At which thickness of a film with (11-20) faces does the mean nearest-neighbour distance of MgBe2As2 (P-3m1) reach 2.332 Å, within 0.002 Å? Calculations with PBEsol in the unnamed code are used to answer this question. Within this study, a crystal can be computed at 3.8, 7.5, 11.3 and 15.1 Å only.

The first run, at 7.5 Å, gives 2.317 Å. Because the value is below the target and its trend is not yet known, the next run is placed at 15.1 Å. It gives 2.343 Å. The results at 7.5 Å and 15.1 Å bracket the target. A run at 11.3 Å, which lies between them, yields 2.333 Å. This meets the target within the tolerance, and three runs were needed in all.